# Tuning the lattice parameter a of Al5Ga3Sb4As4 (Cm) by share of Ga replaced by In

The aim here is a lattice parameter a of 14.8877 Å for Al5Ga3Sb4As4 (Cm), accurate to 0.0200 Å, and the setting to vary is the share of Ga replaced by In. All runs use r2SCAN in the unnamed code. It is worth stating the constraint explicitly: the only settings available for runs are 0, 33.3, 66.7 and 100 %.

The first run, at 0 %, gives 14.5511 Å. The first run used a setting at one end of the available range, and its value came out too low. Only settings on one side remain, so the next run uses 33.3 %. It gives 14.6586 Å.

That moved toward the target without reaching it. The next run is further on, at 100 %, and gives 14.8860 Å. The result is close enough to the target of 14.8877 Å, and no further runs are needed.

It helps to have the runs side by side, so here they are in the order in which they were performed.

```
share replaced (%),a (Å)
0,14.5511
33.3,14.6586
100,14.8860
```